# Ca2FeSbO6 (P2_1/m): finding the pressure that gives a chosen lattice parameter c

Which pressure puts the lattice parameter c of Ca2FeSbO6 (P2_1/m) at 5.6102 Å, within 0.0030 Å? Calculations with SevenNet-l3i5 in SevenNet settle it. Runs are only available at 0, 1.5, 3 and 4.5 GPa.

Starting at 0 GPa: 5.6464 Å. Since pressure usually shortens the lattice parameters and the value so far is too high, 1.5 GPa is the next setting to try. It gives 5.6283 Å. The last two runs, joined by a straight line, put the target near 3.0 GPa. The closest available, 3 GPa, gives 5.6107 Å. Close enough to 5.6102 Å, so that ends the search after three runs.